# Biaxial strain in the (0001) plane required for a given minimum direct gap of Mo2TeSe3 (P3m1)

Calculations with r2SCAN in GPAW 26.7.0 are used to find the biaxial strain in the (0001) plane that brings the minimum direct gap of Mo2TeSe3 (P3m1) to 1.23 eV within 0.01 eV. The calculations were performed on structures that had been relaxed beforehand with PBE+D3(BJ). Calculations are available only at the following settings: -1, -0.5, 0, +0.5 and +1 %.

The starting point is -0.5 %. The result there is 1.21 eV.

With the value too low and only one run available, the correct direction is unknown. A run at +0.5 % gives 1.10 eV.

The previous change moved away from the target. A run on the other side, at -1 %, gives 1.27 eV.

Although the results for -1 % and -0.5 % enclose the target of 1.23 eV, neither lies within the tolerance, and no setting between them is available. The closest result is 1.21 eV, obtained with -0.5 %. A linear estimate puts the required setting at about -0.67 %.

The runs described above are listed below in the order in which they were made.

| strain (%) | minimum direct gap (eV) |
|---|---|
| -0.5 | 1.21 |
| 0.5 | 1.10 |
| -1 | 1.27 |